Target: a defect formation energy of 1.418 eV, give or take 0.030 eV. Candidates: 9 gallium vacancies in crystals that contain tellurium. Method: MACE-MPA-0+D3(BJ) in MACE 0.3.16, one crystal per run.

For every candidate, the maximum shift of a host atom is available from earlier calculations. They are listed below.

```
candidate,crystal structure,defect,max. shift of a host atom (Å)
Ga2TeSe,–,"Ga vacancy (next to 1 Ga and 3 Se), sheet, cell of 63 atoms",1.4
Ga2In2Te5S,Cm,"Ga vacancy (site 2 of 2), cell of 29 atoms",1.0
Ga4TeSeS2,P3m1,"Ga vacancy (site 2 of 4), cell of 31 atoms",0.8
Ga5InTe6,Cm,"Ga vacancy (site 5 of 5), cell of 35 atoms",1.1
GaInTe2,P-6m2,"Ga vacancy, cell of 31 atoms",1.2
Ga4TeSe2S,P3m1,"Ga vacancy (site 2 of 4), cell of 31 atoms",1.7
Ga4TeSe3,P3m1,"Ga vacancy (site 3 of 4), cell of 31 atoms",0.8
Ga3Te2Se,–,"Ga vacancy (site 6 of 6), sheet, cell of 35 atoms",0.8
Ga8Te2Se3S3,P1,"Ga vacancy (site 5 of 8), cell of 31 atoms",1.2
```

Earlier results on gallium vacancies in crystals that contain tellurium link the two properties. Where the maximum shift of a host atom is larger, the defect formation energy is mostly lower, and this guides which candidate to try.

1. The first run, for the Ga vacancy in Ga2In2Te5S, gives 1.619 eV.
2. The result is above the target, so we move to a larger maximum shift of a host atom. The Ga vacancy in Ga5InTe6 has 1.1 Å and gives 1.417 eV.

That matches the target of 1.418 eV, so this crystal is the one, found after two runs.